## A search among crystals of space group R3m for a given elastic constant C11

The target is an elastic constant C11 of 111 GPa, within 7 GPa, among 11 crystals of space group R3m. We evaluate the candidates singly with PET-OMAD-S in UPET 0.3.1. The table below lists the volume per atom of every candidate from earlier calculations.

```
candidate   volume per atom (Å³)
AlGa3InAs5                  23.9
LuYBiAs                     26.3
MgTe                        33.3
AlBSbN                      14.4
Ge11Sn3                     25.2
Zn2CdHgTe4                  31.2
ZnCdTe2                     31.1
Si7GeSn2                    22.9
GeSnTeS                     25.1
Ga2In3N5                    13.9
Si5Sn2                      23.6
```

The search draws on earlier results for crystals of space group R3m, in which the elastic constant C11 is mostly lower where the volume per atom is larger.

The first candidate is ZnCdTe2, and its elastic constant C11 comes out as 68 GPa.

The value falls short, so we move to LuYBiAs, with a smaller volume per atom of 26.3 Å³. It returns 91 GPa.

From a linear estimate, the target lies at a volume per atom of about 22.1 Å³. Among the candidates left, Si7GeSn2 is closest with 22.9 Å³, giving 123 GPa.

A linear estimate from the last two results suggests a volume per atom of about 24.2 Å³. Among those left, AlGa3InAs5 is closest with 23.9 Å³. Its result is 110 GPa.

With this result the search finds its crystal and stops after four runs.